This report covers a search for the pressure that gives GeO (P4/nmm) a maximum zone-centre phonon frequency without LO shift of 485.70 cm⁻¹ within 0.70 cm⁻¹, based on rev-vdW-DF2 calculations in VASP 6.6.1. The search is confined to 0, 0.5, 1 and 1.5 GPa, since runs are possible at these settings only.

The first run, at 0 GPa, gives 471.16 cm⁻¹. With 1 GPa, the next run gives 480.99 cm⁻¹. This follows from the first run, which used the outermost setting and returned a value that was too low, so only one side of the range was left to search.

The last two runs, joined by a straight line, point to roughly 1.48 GPa. Run at 1.5 GPa: 485.43 cm⁻¹. That meets the target of 485.70 cm⁻¹ within the set tolerance, so no further runs are needed.